I sought the biaxial strain in the (001) plane at which the band gap of MnS (I-4m2) comes to 1.06 eV with a tolerance of 0.01 eV, running PBEsol calculations in SIESTA 5.4.2 at several settings. Before these calculations, I relaxed the structures with a different method, PBE. The available data are limited to the settings -2.25, -1.5, -0.75 and 0 %.

I started the search at -0.75 %, where the value comes out as 1.09 eV. The value is above the target, and a single run does not show which way to go. A second calculation at 0 % gives 1.13 eV.

On a linear estimate from the last two runs, the target lies at about -1.31 %. The next run was therefore at -1.5 %, which is as close as the settings allow, and it gives 1.06 eV. That is close enough to 1.06 eV, and the search is complete.